**Tuning the volume per atom of Sc3Zn2InO8 (Cm) by biaxial strain in the (010) plane**

The target is a volume per atom of 12.883 Å³ for Sc3Zn2InO8 (Cm), to within 0.010 Å³. The setting varied is biaxial strain in the (010) plane, and each run uses MACE-MPA-0 in MACE. The data cover the settings 0, +0.5, +1 and +1.5 % and no others.

The first run, at +1.5 %, gives 13.082 Å³. So far the result is too high, and stretching a crystal usually gives it more volume. The search therefore moves to +0.5 %, which gives 12.944 Å³. On a straight line through the previous two results the target falls at about +0.06 %. Running at 0 %, the nearest setting, gives 12.877 Å³. The search is complete after three runs, since the result lies within the tolerance.